Locating a crystal with a specified minimum direct gap among crystals of three elements

The aim is to find, among 11 crystals of three elements, one with a minimum direct gap of 4.905 eV within 0.200 eV. Candidates are calculated one by one using AM05 in VASP. All structures were first relaxed with r2SCAN and then used unchanged in the calculations.

The candidates, with their known values of mean atomic mass, are as follows.

| candidate | mean atomic mass (u) |
|---|---|
| Mg2SnO4 (Pbam) | 33 |
| Hf3N2O3 (Cmcm) | 76 |
| K2TiF6 (P-3m1) | 27 |
| CaCO3 (Pnma) | 20 |
| Ag3PS3 (R3c) | 64 |
| TlCu7O4 (C2/m) | 59 |
| Pb3Se2S (Immm) | 135 |
| CaMoO4 (I4_1/a) | 33 |
| Na2SO4 (Fddd) | 20 |
| Mg2Zn5O7 (R3m) | 35 |
| HfWO5 (C2) | 63 |

In earlier results for crystals of three elements, crystals whose mean atomic mass is higher mostly have a minimum direct gap that is smaller. This trend steers the search. For the first candidate, TlCu7O4, the result is 0.620 eV. The result lies below the target. We therefore move to a lower mean atomic mass and try CaCO3 (20 u), which gives 4.746 eV. The value is close enough to 4.905 eV, so this is the crystal required.